### Setting the lattice parameter c of SiGe3O8 (P2/m) through the share of Ge replaced by Zr

Which share of Ge replaced by Zr gives SiGe3O8 (P2/m) a lattice parameter c of 8.9962 Å, within 0.0400 Å? Runs with r2SCAN in VASP settle the question. Calculations are available only at the following settings: 0, 33.3, 66.7 and 100 %.

The search begins at 0 %, with a result of 8.7260 Å. Because the first setting lay at the limit of the range and the value came out too low, only one side is left to search. The run at 33.3 % gives 9.0192 Å. With this value inside the tolerance, the search is complete after two runs.